**Share of In replaced by Ga as a handle on the lattice parameter c of AlInP2 (P3m1)**

The question here is which share of In replaced by Ga brings the lattice parameter c of AlInP2 (P3m1) to 6.42 Å, with a tolerance of 0.01 Å. The runs were done with PET-MAD-S 1.6 in UPET. We can run the calculations at 0, 33.3, 66.7 and 100 %, and at no other settings.

At 0 %, the first result is 6.61 Å. Starting from an extreme setting gave a value that is too high. That leaves settings on one side only, and the next run, with 33.3 %, gives 6.51 Å. A linear estimate from the last two runs puts the target near 63 %. We run at 66.7 %, the closest setting available, and get 6.42 Å. This result is close enough to 6.42 Å, so we stop here.